# Crystals that contain tin: locating a crystal by its linear thermal expansion coefficient at 300 K

Target: linear thermal expansion coefficient at 300 K equal to 8.19 ×10⁻⁶/K within 0.50 ×10⁻⁶/K, among 9 crystals that contain tin. Method PET-OMAD-S, code UPET, one candidate per run.

The formation energy of each candidate is known from earlier calculations:

```
candidate       structure  formation energy (eV/atom)
GeSnSeS               R3m                     −0.3499
Ta6SnSb              Pm-3                     −0.1226
AuPdSn             I4/mmm                     −0.3203
MgAuSn       half-Heusler                     −0.4721
YCu2Sn            Heusler                     −0.4101
Mg4Cu4SnSb3         P-43m                     −0.2704
Mg2Sn        antifluorite                     −0.2170
Si2GeSn             P-4m2                      0.1033
Ge3Sn               P-4m2                      0.0393
```

In crystals that contain tin, the formation energy and linear thermal expansion coefficient at 300 K have mostly moved in opposite directions in earlier results: a higher formation energy, a smaller linear thermal expansion coefficient at 300 K. That is used to pick the next candidate.

The calculated linear thermal expansion coefficient at 300 K of Mg4Cu4SnSb3, the first candidate, is 17.74 ×10⁻⁶/K. The result is too high. Ge3Sn, whose formation energy is 0.0393 eV/atom and so higher, gives 6.39 ×10⁻⁶/K. Too low. Moving to a lower formation energy, I ran Ta6SnSb (formation energy −0.1226 eV/atom) and got 8.09 ×10⁻⁶/K. That is close enough to 8.19 ×10⁻⁶/K to be within the tolerance, so this crystal is the one sought.